Searching crystals of three elements for a chosen minimum direct gap

We look for a minimum direct gap of 0.5 eV, within 0.1 eV, among 10 crystals of three elements. Each candidate is calculated separately. The method is vdW-DF2, the program SIESTA 5.4.2. The crystal structures were relaxed beforehand with r2SCAN+rVV10.

Each candidate's mean atomic mass is known in advance. It is listed below.

| candidate | mean atomic mass (u) |
|---|---|
| AlGeTe3 (P-31m) | 96.5 |
| ScBN2 (Pmm2) | 20.9 |
| GaBN2 (Pmm2) | 27.1 |
| SiPS3 (Pc) | 31.0 |
| SnPS3 (Pc) | 49.2 |
| InGeTe3 (P-31m) | 114.0 |
| AlBN2 (Pmm2) | 16.5 |
| InBN2 (Pmm2) | 38.4 |
| ZnPbSe2 (P-6m2) | 107.6 |
| GePS3 (Pc) | 40.0 |

For crystals of three elements, earlier results link mean atomic mass and minimum direct gap. Where the mean atomic mass is higher, the minimum direct gap is mostly smaller. This helps us pick candidates.

Our first choice is AlGeTe3. The calculated minimum direct gap is 1.2 eV. The value is above the target. Next comes InGeTe3, whose mean atomic mass is higher at 114.0 u. The result is 0.5 eV. It is within the tolerance, so the search ends with this crystal.